## Tuning ZnAlPS (R3m) to a wanted band gap by varying the thickness of a film with (11-20) faces

To find the thickness of a film with (11-20) faces that brings the band gap of ZnAlPS (R3m) to 3.01 eV (within 0.03 eV), I ran a series of HISS calculations with the unnamed code. The crystal structures were relaxed beforehand with HSE06, not with the method used for these values. For this one, runs can be done at 5.7, 9.6, 13.4 and 17.2 Å and nowhere in between.

I started at 9.6 Å, which gives 2.87 eV. This falls short of the target. To find out which way to move, the next run is at 13.4 Å, and it comes out at 2.93 eV. Moving on in the same direction, to 17.2 Å, gives 3.00 eV. That meets the target within the tolerance, and the search ends here.